Among 9 crystals of space group P3m1, which one comes to a band gap of 2.018 eV, within 0.090 eV? To find out, PBEsol+U calculations are run in Quantum ESPRESSO, one crystal at a time. From previous calculations, the volumes per atom of the candidates are:

| candidate | volume per atom (Å³) |
|---|---|
| MgZnO2 | 11.88 |
| ZnHgS2 | 22.30 |
| Zn2BeSeS2 | 18.67 |
| BaTiO3 | 13.67 |
| BaTiTe3 | 32.78 |
| BaTiSe3 | 26.37 |
| HgZnTe2 | 31.41 |
| ZnHgSe2 | 25.62 |
| MgZnSeS | 22.47 |

Earlier results for crystals of space group P3m1 show that those with a larger volume per atom mostly have a smaller band gap. This guides the choice of the next candidate. For HgZnTe2, the first candidate, the result is 0.000 eV. The result is too low. We move to a crystal with a smaller volume per atom, BaTiO3 (13.67 Å³), which gives 2.315 eV. The result is too high. We move to a crystal with a larger volume per atom, Zn2BeSeS2 (18.67 Å³), which gives 2.025 eV. Since this lies within the tolerance, the search ends with this crystal.